Target longitudinal speed of sound among crystals that contain sodium

Target: longitudinal speed of sound of 4.064 km/s (tolerance 0.090 km/s). Candidates: 11 crystals that contain sodium. Method: SevenNet-l3i5+D3(BJ), SevenNet, one candidate per run. Values of the volume per atom, known from earlier calculations, are:

| candidate | structure | volume per atom (Å³) |
|---|---|---|
| Na2InH4IO4 | P4/nmm | 14.21 |
| Na2SnO2 | P2_12_12_1 | 16.18 |
| NaSn2BiO6 | P4/mmm | 13.27 |
| Na3Ag2Cl5 | C2/m | 21.53 |
| CsNaI2O8 | R-3m | 18.57 |
| NaBiO3 | R-3c | 13.57 |
| NaNbO3 | R3c | 12.24 |
| KNaTa2O6 | P4/mmm | 12.67 |
| Na2NbBiO6 | R3 | 12.68 |
| Na3ZrF8 | Cmcm | 15.64 |
| NaCaBO3 | C2/c | 12.18 |

Earlier results for crystals that contain sodium show that those with a larger volume per atom mostly have a lower longitudinal speed of sound. This guides the choice of candidates.

The first candidate is CsNaI2O8. Its longitudinal speed of sound is 2.455 km/s.

The result falls short of the target. The next choice, Na3ZrF8, has a smaller volume per atom of 15.64 Å³ and gives 4.174 km/s.

Linear estimate from the last two results: volume per atom ≈ 15.83 Å³. Nearest remaining candidate: Na2SnO2 (16.18 Å³), result 4.020 km/s.

This crystal fits the search, which ends after three runs.